Setting share of Br replaced by Cl so that CdGeBr6 (single layer) has the wanted ionisation energy

Question: at which share of Br replaced by Cl does the ionisation energy of CdGeBr6 (single layer) reach 8.271 eV, within 0.040 eV? Answered with HSEsol calculations in VASP. Geometry relaxation was done separately, with PBEsol. The available settings are 0, 33.3, 66.7 and 100 %, and no runs can be made at other values.

First run at 100 %: 8.698 eV.

First run at an extreme setting: the value is too high. All remaining settings lie on one side of it. Next is 33.3 %, with a result of 7.986 eV.

Drawing a straight line through the last two results gives about 60 %. 66.7 % is the nearest setting and yields 8.288 eV.

This meets the target within the tolerance, and no further runs are needed.